Calculations with r2SCAN+rVV10 in the unnamed code, done one candidate at a time, are used to find which of 16 crystals that contain tungsten has a formation energy of 0.50 eV/atom within 0.09 eV/atom. The table lists the candidates with their known mean atomic masses.

| candidate | structure | mean atomic mass (u) |
|---|---|---|
| ZrWSi2 | P-6m2 | 82.81 |
| Ni8W | I4/mmm | 72.60 |
| Pd4W | I4/m | 121.90 |
| WMoN2 | P3m1 | 76.95 |
| Au4W | I4/m | 194.34 |
| Ba2CaWO6 | I4/m | 59.46 |
| WMoSe4 | P-6m2 | 99.28 |
| W4S3O5 | Cm | 75.96 |
| WSnSe4 | P3m1 | 103.07 |
| CrWO6 | Pm | 41.48 |
| W3MoO12 | P4 | 52.47 |
| WMoTe4 | P-6m2 | 131.70 |
| W4Te3S5 | Cm | 106.54 |
| Ti2AlW | P4/mmm | 76.64 |
| PtWSe4 | P3m1 | 115.80 |
| WSnS4 | P3m1 | 71.80 |

For crystals that contain tungsten, earlier results show that the formation energy is mostly higher where the mean atomic mass is higher. This rule guides which candidate comes next.

1. The search opens with W3MoO12, whose formation energy comes out as −2.26 eV/atom.
2. Since the result falls short of the target, WMoTe4 follows, its mean atomic mass being higher at 131.70 u. The result is −0.19 eV/atom.
3. The value is below the target. A candidate with a higher mean atomic mass, Au4W at 194.34 u, gives 0.44 eV/atom.

That value meets the target of 0.50 eV/atom, so this crystal is the one looked for.